**The search for a specified longitudinal speed of sound among crystals of space group R-3**

The task is to find, among 12 crystals of space group R-3, a crystal whose longitudinal speed of sound is 7.2 km/s, with a tolerance of 0.2 km/s. Each candidate is calculated in turn using PET-OMAD-S in UPET.

For each candidate we already know the mean atomic mass, as listed below.

| candidate | mean atomic mass (u) |
|---|---|
| PdPt2Te6 | 140 |
| Li2NbVO6 | 25 |
| Li2WGeO6 | 37 |
| LiW6Se8 | 116 |
| MgTiO3 | 24 |
| MgPdF6 | 31 |
| Li2NbSbSe6 | 70 |
| Ge | 73 |
| Zr3SnO8 | 43 |
| CdPdF6 | 42 |
| CuAg4AuSn6 | 117 |
| TiNbAl10 | 34 |

For crystals of space group R-3, previous results indicate that the longitudinal speed of sound is mostly lower where the mean atomic mass is higher. The search makes use of this when choosing the next crystal.

The first candidate is PdPt2Te6, whose longitudinal speed of sound comes out as 3.4 km/s. The result is below the target. We therefore move to a lower mean atomic mass and take Li2NbSbSe6 (70 u), which gives 3.5 km/s. That is too low, so the next candidate is a crystal with a lower mean atomic mass: MgTiO3, whose mean atomic mass is 24 u. It gives 8.5 km/s. The last two results, taken on a straight line, point to a mean atomic mass of about 36 u. We therefore take Li2WGeO6, whose mean atomic mass of 37 u is nearest, and obtain 6.8 km/s. From the last two results, a straight line suggests a mean atomic mass of about 34 u. The remaining candidate closest to this is TiNbAl10 (34 u), giving 7.1 km/s. This is the crystal that was sought, so the search stops after five runs.